### Tuning the density of SiO2 (rutile) by strain along [110] under uniaxial stress

For SiO2 (rutile), the question was at which strain along [110] under uniaxial stress its density would equal 4.227 g/cm³, to within 0.006 g/cm³. Runs with PET-MAD-S 1.6 in UPET 0.3.1 were made to answer it. The calculations were restricted to the settings -1.2, 0, +1.2 and +2.4 %, and no other values were accessible.

At 0 %, the first run gave 4.268 g/cm³. At this stage the result was too high. It is known that stretching a crystal usually lowers its density, so the search moved to +1.2 %. There the value was 4.225 g/cm³. Since this fell within the tolerance, the search stopped after two runs.